Calculations with PET-OMAD-S in UPET determine the biaxial strain in the (001) plane that brings the mean nearest-neighbour distance of ZnHg3Te4 (P-4m2) to 2.771 Å within 0.001 Å. Of all settings, only -1.2, 0, +1.2 and +2.4 % can be used for runs.

At +1.2 % the value is 2.764 Å.

The value so far is too low. Since stretching a crystal usually moves its atoms apart, the next setting is +2.4 %, which gives 2.771 Å. That matches 2.771 Å within tolerance, and the search stops here, after two runs.